Finding the biaxial strain in the (100) plane that gives Si2GeO6 (C222) a chosen band gap

We want to find the biaxial strain in the (100) plane at which Si2GeO6 (C222) has a band gap of 4.690 eV, with a tolerance of 0.010 eV. To do this, we run PBEsol calculations in VASP at several settings. Runs were not possible at arbitrary settings. We could use -3, -1.5, 0, +1.5 and +3 % and no others.

A first run at +3 % returns 4.189 eV.

We started at the edge of the range of settings. That result was too low, which left only the settings on one side as candidates. Of these, 0 % came next, with a result of 4.588 eV.

Since the last step helped but did not reach the target, we take −1.5 %, further along, and get 4.667 eV.

That was a step the right way, yet too small. The next run is further on, at −3 %, and it yields 4.696 eV.

This result meets the target within the tolerance, so we stopped the search at this point.

If we interpolate between the runs, the setting for exactly 4.690 eV comes out at about −2.69 %.